The question is which of 11 sheets that contain indium has a minimum direct gap of 0.89 eV, within 0.04 eV. The minimum direct gap is calculated for one candidate at a time with PBE+D3(BJ) in the unnamed code. From earlier calculations, the mean nearest-neighbour distance of each candidate is already known:

| candidate | form | mean nearest-neighbour distance (Å) |
|---|---|---|
| Al2GaInTeSe3 | single layer | 2.50 |
| In6Te2Se3S | single layer | 2.66 |
| InTe | turned 180°, Te over Te | 2.82 |
| InS | 3 layers | 2.56 |
| AlGa2In3Se3S3 | 2 layers | 2.49 |
| InBi4SbTe9 | single layer | 3.03 |
| In2Se3 | 2 layers | 2.64 |
| In2Bi2As3Br3 | single layer | 2.73 |
| GaInS2 | single layer | 2.44 |
| GaInSeS | single layer | 2.51 |
| GaInSe2 | parallel, Se over Se | 2.57 |

Earlier results show that, for sheets that contain indium, those with a larger mean nearest-neighbour distance mostly have a smaller minimum direct gap. The choice of candidates follows this.

1. First up is In2Bi2As3Br3, and its minimum direct gap is 0.76 eV.
2. This is too low. Going to a smaller mean nearest-neighbour distance leads to In2Se3, at 2.64 Å, which gives 0.87 eV.

That is within tolerance, so this crystal is the answer to the search.